A worked search: minimum direct gap across crystals that contain gallium

In this example we search 14 crystals that contain gallium for one with a minimum direct gap of 1.23 eV, within 0.10 eV. Each candidate's minimum direct gap is calculated in turn with HSEsol in VASP. These calculations start from crystal structures that had been relaxed with another method, namely PBE. The mean atomic mass is already known for all the candidates. It is listed below.

| candidate | structure | mean atomic mass (u) |
|---|---|---|
| GaCuS2 | I-42d | 49 |
| Sc3GaN4 | P4/mmm | 33 |
| GaSbN2 | R3m | 55 |
| Al3Ga2As5 | I-4m2 | 60 |
| GaInAs2 | P-4m2 | 84 |
| Al2GaSbAs2 | P3m1 | 66 |
| GaIn5As6 | Cm | 91 |
| Ga3AlAs4 | P3m1 | 67 |
| Ga2InN3 | P-3m1 | 49 |
| AlGa3As2P2 | Cm | 56 |
| La2GaInO6 | R-3 | 56 |
| GaIn2As2P | P3m1 | 80 |
| ScGaN2 | R3m | 36 |
| Ga3As2P | P3m1 | 65 |

A helpful pattern from earlier results on crystals that contain gallium is that a higher mean atomic mass usually comes with a smaller minimum direct gap. We follow it when choosing. First, GaInAs2: the calculation gives 0.28 eV. Since the value is too low, we look for a lower mean atomic mass. Ga3AlAs4 has 67 u, and its result is 1.12 eV. Using a linear estimate from the last two results, the target should lie at a mean atomic mass of about 65 u. The nearest candidate left is Ga3As2P, at 65 u, which gives 1.29 eV. That falls within the tolerance, so the search among the crystals is complete.